**Strain along [1-100] under uniaxial stress as a control on the volume per atom of NaCoO2 (R-3m)**

This search looks for the strain along [1-100] under uniaxial stress that brings the volume per atom of NaCoO2 (R-3m) to 9.37 Å³ within 0.01 Å³. All runs use PBEsol in VASP. The available settings were limited to 0, +1, +2 and +3 %.

The first run, at 0 %, gives 9.27 Å³.

With the value too low, the choice of the next setting follows from the fact that stretching a crystal usually gives it more volume. It is +1 %, with a result of 9.32 Å³.

A straight line through the last two runs reaches the target at about +2.0 %. The nearest available setting is +2 %, which gives 9.37 Å³.

Here the target of 9.37 Å³ is met within the tolerance, after three runs in total.

The table that follows gives every run in the sequence in which it was carried out.

| strain (%) | volume per atom (Å³) |
|---|---|
| 0 | 9.27 |
| 1 | 9.32 |
| 2 | 9.37 |